Here we look for a crystal among 12 crystals of space group C2/m with a density of 2.41 g/cm³, within 0.50 g/cm³, calculating the density with PET-OMAD-S in UPET candidate by candidate. For every candidate, the mean atomic mass is known in advance. Here it is:

```
candidate  mean atomic mass (u)
Sc5AlN6                   27.98
Pb8TeSe7                 146.12
Na                        22.99
MgAg2                     80.02
Sn4Te2SeS                105.13
BaC2                      53.78
VWSi4                     57.85
In2Au3Sn                 156.54
Na3HF2                    18.00
NbReSi4                   65.24
AgAu3Pd2                 151.94
Ti2W3                    129.45
```

Among crystals of space group C2/m, a higher mean atomic mass has mostly gone with a higher density in earlier results. That is a useful guide for picking the next candidate.

Starting with NbReSi4, the calculation gives 7.99 g/cm³. Too high. Moving to a lower mean atomic mass, the next choice is Na3HF2 (18.00 u), which yields 2.32 g/cm³. That matches 2.41 g/cm³ within the tolerance, so this crystal is the one sought, found after two runs.